Locating the pressure at which ScTa2GaO8 (Imm2) attains a target volume per atom

Using UPET at the PET-OMat-S level, we search for the pressure at which ScTa2GaO8 (Imm2) attains a volume per atom of 11.314 Å³, to within 0.030 Å³. Runs are available exclusively at 0, 2.5, 5, 7.5 and 10 GPa, and no intermediate settings were examined.

An initial run at 2.5 GPa yields 11.561 Å³.

The present value is too high. Because pressure lowers the volume per atom, the appropriate next setting is 5 GPa, and this yields 11.425 Å³.

A linear estimate from the two latest runs gives approximately 7.0 GPa. Running at the nearest available setting, 7.5 GPa, yields 11.297 Å³.

As this matches 11.314 Å³ within the tolerance, the procedure is complete after three runs.